Among 12 crystals of space group Pm, one with an estimated Vickers hardness of 9.08 GPa, within 0.30 GPa, is sought. Candidates are calculated one at a time with PET-OMAD-S in UPET 0.3.1. For each candidate, the mean nearest-neighbour distance is known from earlier calculations:

```
candidate,mean nearest-neighbour distance (Å)
Al2Ga2SbAs3,2.479
Al3GaSbAs2P,2.439
In2AsP,2.574
AlIn5As3P3,2.517
Ga2InBAs4,2.293
Al3GaSb2AsP,2.466
Ga2In2AsN3,2.055
Al3GaAs2P2,2.385
AlGaIn2N4,1.967
In8As7P,2.614
Al3InP4,2.383
Al2GaBP2N2,1.867
```

For crystals of space group Pm, earlier results link a larger mean nearest-neighbour distance to lower values of estimated Vickers hardness in most cases, which guides the choice of candidate.

For Ga2InBAs4, the first candidate, the estimated Vickers hardness is 5.86 GPa. Too low. Moving to a smaller mean nearest-neighbour distance, the next candidate is AlGaIn2N4 (1.967 Å), which yields 11.30 GPa. By a straight line through the last two points, the target lies at a mean nearest-neighbour distance near 2.100 Å. The closest candidate left, Ga2In2AsN3 at 2.055 Å, yields 6.22 GPa. The results so far and the rule that guided the search place the wanted mean nearest-neighbour distance between 1.967 Å and 2.055 Å, but no untried candidate falls in that range. The closest result, after three runs, was that of AlGaIn2N4, at 11.30 GPa.